## The density of states near the Fermi level of crystals of space group Immm that contain silver: looking for a target value

Which of 8 crystals of space group Immm that contain silver has a density of states near the Fermi level of 0.285 states/eV per atom, within 0.007 states/eV per atom? To find out, the density of states near the Fermi level was calculated for one candidate after another with PBE in VASP 6.6.1. Values of the volume per atom from earlier calculations are available for all the candidates and are listed in the table.

```
candidate	volume per atom (Å³)
CdAg2	18.87
AlCu2Ag2	14.97
AgAuBi2	26.58
Al2CuAg2	15.90
AgRu3	15.23
CuAgAu2Sn2	19.88
CuAgBi2	24.82
InAgBi2	28.63
```

For crystals of space group Immm that contain silver, earlier results suggest that a larger volume per atom usually goes with a higher density of states near the Fermi level. This trend helped to decide which candidate to try next. I began with InAgBi2, which gives 0.480 states/eV per atom. As this is too high, a crystal with a smaller volume per atom was needed, and CuAgBi2, at 24.82 Å³, gives 0.425 states/eV per atom. The last two results give a linear estimate of about 15.12 Å³ for the volume per atom. Among those left, AgRu3 comes nearest at 15.23 Å³, and its result is 1.261 states/eV per atom. Contrary to the rule of thumb, AgRu3 is further from the target, so other factors besides the volume per atom must play a part. The search continues. Since the result is too high, I moved to AlCu2Ag2, whose volume per atom is smaller at 14.97 Å³, and this gives 0.283 states/eV per atom. This is close enough to 0.285 states/eV per atom to meet the tolerance, so this crystal is the one that was wanted.